Searching among crystals of space group Amm2 that contain platinum for a given mean nearest-neighbour distance

Among 12 crystals of space group Amm2 that contain platinum, we look for one with a mean nearest-neighbour distance of 2.80 Å, within 0.01 Å. The mean nearest-neighbour distance is calculated with PBEsol in the unnamed code for one candidate after another.

For every candidate the mean atomic mass is known beforehand, and we list it below.

```
candidate    mean atomic mass (u)
Sr2Mg5Pt5                  106.01
Al3NiCuPt                   66.38
Mn5Fe3Pt8                  125.18
Pd3PtSi4                    78.34
Fe3Co5Pt8                  126.43
Fe3NiPdPt                   87.95
AgAu2Pt3                   181.17
Pd5PtSi3                    90.16
La2AuPt3Si4                117.24
Eu2Al5GaPt2                 89.87
La2AuPt3Sn4                153.49
Sr2Cd5Pt5                  142.72
```

We let earlier results for crystals of space group Amm2 that contain platinum guide the choice. In those, a higher mean atomic mass mostly came with a larger mean nearest-neighbour distance.

The first candidate is Fe3NiPdPt, and its mean nearest-neighbour distance comes out as 2.56 Å.

Since we are below the target, we choose a crystal with a higher mean atomic mass. La2AuPt3Sn4, at 153.49 u, gives 2.80 Å.

This crystal meets the requirement, which completes the search.